Among 9 bismuth-doped crystals, a crystal with a maximum gap near the Fermi level of 0.649 eV within 0.050 eV is sought. The maximum gap near the Fermi level is calculated for one candidate at a time, with r2SCAN in VASP 6.6.1.

Earlier calculations give the change in volume per atom of every candidate, as listed in the following table.

| candidate | crystal structure | defect | change in volume (%) |
|---|---|---|---|
| Si | Cmcm | Bi-doped, cell of 60 atoms | 1.1 |
| K2BaMgP2O8 | P-3m1 | Bi-doped, cell of 42 atoms | 5.0 |
| Si9Ge | I-4 | Bi-doped, cell of 40 atoms | 1.4 |
| ZnS | zinc blende | Bi-doped, cell of 32 atoms | 3.2 |
| TiO2 | Pbcn | Bi-doped, cell of 24 atoms | 4.9 |
| TiSnO3 | P4mm | Bi-doped, cell of 30 atoms | 0.1 |
| PbTe | rock salt | Bi-doped, cell of 32 atoms | -0.2 |
| Ga4CdSb4Se | R3m | Bi-doped, cell of 40 atoms | 1.1 |
| Si3N4 | I-43d | Bi-doped, cell of 28 atoms | 6.4 |

The choice is guided by earlier results for bismuth-doped crystals, in which a larger change in volume per atom mostly came with a larger maximum gap near the Fermi level.

Calculation of the first candidate, Bi-doped Ga4CdSb4Se, yields 0.285 eV.

As the last value lies below the target, Bi-doped Si9Ge, with a larger change in volume per atom of 1.4 %, follows. It yields 0.637 eV.

The target of 0.649 eV is met, so this is the crystal that was looked for.